Using HSE06 in the unnamed plane-wave code, we search for the strain along [11-20] under uniaxial stress at which the minimum direct gap of Mo2TeS3 (P3m1) equals 1.184 eV, give or take 0.005 eV. We take the structures as relaxed with rVV10, a separate method from the one behind the tabulated values. Since calculations could be done at -1, -0.5, 0, +0.5 and +1 % only, the question must be answered among these values.

We begin at 0 % and obtain 1.148 eV.

Too low so far. Since one run alone does not show which way to go, a second one follows at +0.5 %, yielding 1.121 eV.

Fitting a straight line to the last two runs puts the target at about -0.67 %. We take -0.5 %, as close as we can get, and find 1.174 eV.

Moving in the same direction again, to -1 %, gives 1.200 eV.

Neither -1 % nor -0.5 % gives a result within the tolerance, although 1.184 eV lies between their results and the two are adjacent settings. The best we can report is -0.5 %, with 1.174 eV. A linear estimate places the target near -0.69 %.